# Which of the crystals that contain hafnium has the minimum direct gap we are after?

In this example we search 9 crystals that contain hafnium for one with a minimum direct gap of 3.36 eV, within 0.10 eV. Each candidate's minimum direct gap is calculated in turn with r2SCAN in GPAW. Here is the formation energy of each candidate, as found in earlier calculations.

| candidate | formation energy (eV/atom) |
|---|---|
| Zr3HfO8 (C2/m) | −3.72 |
| HfS (wurtzite) | −1.18 |
| HfCd2SnO6 (C2/m) | −2.19 |
| KLaHf2O6 (Fm-3m) | −3.45 |
| HfPbO3 (Amm2) | −2.75 |
| HfSiGePbO8 (P-1) | −2.19 |
| HfTiPb2O6 (R3m) | −2.63 |
| ZrHfO4 (I4_1/a) | −3.75 |
| Zr2Hf4SiGeO16 (P-4m2) | −3.25 |

Earlier results for crystals that contain hafnium show that those with a higher formation energy mostly have a smaller minimum direct gap. We use this to guide our choice.

The search starts with HfTiPb2O6, for which we obtain 3.13 eV. Since the value is too low, we look for a lower formation energy. HfPbO3 has −2.75 eV/atom, and its result is 3.29 eV. This is close enough, so this crystal is our answer after two runs.